The study searches 13 crystals that contain tantalum for one with an effective electron mass of 0.274 mₑ, within 0.050 mₑ. We compute the effective electron mass for one candidate after another, using PBE in VASP.

Each candidate already has a calculated minimum direct gap, shown in the table.

| candidate | structure | minimum direct gap (eV) |
|---|---|---|
| LuTaO4 | I4_1md | 3.56 |
| TaSbO5 | Cmmm | 0.16 |
| LaTaPb2O6 | R-3 | 2.84 |
| LaScTa2O8 | C2 | 3.70 |
| Ba2NaTa3O10 | P4/mmm | 2.47 |
| KLiTa2O6 | R3m | 2.68 |
| TiTaGaO6 | P4_2nm | 1.79 |
| ScTaPb2O6 | Fm-3m | 2.59 |
| NaLiTa2O6 | Pmm2 | 2.33 |
| Ta2S5 | Pbam | 0.57 |
| BaCaYTaO6 | F-43m | 3.37 |
| LiTa2AgO6 | R3 | 2.38 |
| ScTaO4 | Cmc2_1 | 3.44 |

Earlier work on crystals that contain tantalum shows the effective electron mass mostly rising together with the minimum direct gap, so candidates with a larger minimum direct gap are expected to have a larger effective electron mass.

Our first calculation, on LaTaPb2O6, returns 0.465 mₑ.

Since the value lies above the target, we choose a smaller minimum direct gap and calculate Ba2NaTa3O10 (2.47 eV), which gives 0.419 mₑ.

The result exceeds the target. We therefore pick NaLiTa2O6, whose minimum direct gap is smaller at 2.33 eV, and obtain 0.478 mₑ.

The rule of thumb fails for NaLiTa2O6, whose result moves away from the target, showing that the minimum direct gap does not settle everything. The search proceeds. Since the value lies above the target, we choose a smaller minimum direct gap and calculate TiTaGaO6 (1.79 eV), which gives 1.035 mₑ.

Against expectation from the minimum direct gap, the value for TiTaGaO6 lies further from the target. We carry on with the search. Since the value lies above the target, we choose a smaller minimum direct gap and calculate TaSbO5 (0.16 eV), which gives 0.257 mₑ.

It is the crystal the search is after, so no further candidate is checked.